The biaxial strain in the (0001) plane at which WC (WC type) reaches a given maximum zone-centre phonon frequency without LO shift

Let us ask at what biaxial strain in the (0001) plane the maximum zone-centre phonon frequency without LO shift of WC (WC type) equals 611 cm⁻¹, allowing a tolerance of 2 cm⁻¹. The answer comes from calculations with PBEsol, made in the unnamed code. For this question the available settings are 0, +1, +2 and +3 %, and the answer must be drawn from among them.

A first calculation at 0 % yields 622 cm⁻¹. A value that is too high at the very edge of the range leaves only one side to search. Of the settings on that side, +1 % comes next. It gives 610 cm⁻¹. This is close enough to the target, and no further run is needed. Between the runs, interpolation puts the point where the value is exactly 611 cm⁻¹ at about +0.92 %.